**Adjusting biaxial strain in the (001) plane to reach a chosen minimum direct gap in SiO2 (I-42d)**

Which biaxial strain in the (001) plane brings the minimum direct gap of SiO2 (I-42d) to 8.77 eV, within 0.01 eV? Calculations with G0W0@PBE, done in VASP, settle this. Before these calculations, the structures had been relaxed with PBE. The available settings are 0, +0.5, +1 and +1.5 %. No other setting can be run.

At 0 %, the first run gives 8.85 eV.

The first run used a setting at one end of the range. Its value was too high. Only settings on one side remain. The next run uses +1 %. It gives 8.80 eV.

Drawing a straight line through the last two results points to about +1.60 %. The next run is at +1.5 %, the nearest possible. It gives 8.77 eV.

This matches 8.77 eV within the tolerance. The search stops after three runs.